We search for the strain along [100] under uniaxial stress at which the minimum direct gap of Y3Sc2InN6 (P2/m) reaches 0.54 eV within 0.01 eV, using PBE calculations in Quantum ESPRESSO 7.5. A preceding relaxation with PBEsol provides the crystal structures used here. The available settings are limited to -1.5, -0.75, 0, +0.75 and +1.5 %.

At 0 %, the first calculation yields 0.57 eV.

The value exceeds the target. To find the direction, we run a second calculation at -0.75 %, which gives 0.54 eV. This lies within the tolerance of the target, and the search ends here.